Screening crystals that contain lithium for a target formation energy

The question here is which of 14 crystals that contain lithium has a formation energy of -2.0074 eV/atom, within 0.0700 eV/atom. The formation energy is calculated one candidate at a time with SevenNet-0 in SevenNet 0.13.0.

Previous calculations have established the mean nearest-neighbour distance of each candidate. These values are collected here.

| candidate | structure | mean nearest-neighbour distance (Å) |
|---|---|---|
| LiMg14Sn | Amm2 | 3.15 |
| Li2HgSiTe4 | I-42m | 2.63 |
| Li2NbBiO6 | R32 | 1.99 |
| CsRbLiInCl6 | R3m | 2.78 |
| LiAlO2 | P4_12_12 | 1.82 |
| LiGaO2 | P3m1 | 1.86 |
| LiScAs2O7 | C2 | 1.78 |
| LiAgO | R3m | 2.11 |
| LiMnPd2 | Heusler | 2.66 |
| LiTi2GaO6 | P4/mmm | 2.07 |
| LiTaSe2 | P6_3/mmc | 2.65 |
| LiCo6P4 | P-6m2 | 2.26 |
| Ba2LiSbO4 | P4/mmm | 2.23 |
| Li2CdSnS4 | I-42m | 2.45 |

Among crystals that contain lithium, a larger mean nearest-neighbour distance has mostly gone together with a higher formation energy in earlier results. The search uses this as a guide.

We start with Ba2LiSbO4, which gives -1.8909 eV/atom. Since the value is too high, the next candidate is LiAgO, with a smaller mean nearest-neighbour distance of 2.11 Å. Its result is -0.8390 eV/atom. For LiAgO the value moved the wrong way, which shows that the mean nearest-neighbour distance is not the only factor. The search continues from here. To bring the value down, we go to a smaller mean nearest-neighbour distance. The candidate LiScAs2O7, at 1.78 Å, gives -1.9713 eV/atom. It matches the target of -2.0074 eV/atom within the tolerance, and the search stops after three runs.